Using PBEsol in VASP, we look for the pressure at which the lattice parameter a of Sr2ZrPbO6 (Fm-3m) comes to 8.35 Å, with a tolerance of 0.01 Å. For this question, the available settings are 0, 2.5, 5 and 7.5 GPa, and we cannot compute any values in between.

We begin with a run at 2.5 GPa, which gives 8.31 Å.

The current value is too low, and pressure usually shortens the lattice parameters. The next setting is therefore 0 GPa. It returns 8.35 Å.

The search stops here, with two runs in total, because this value matches 8.35 Å closely enough.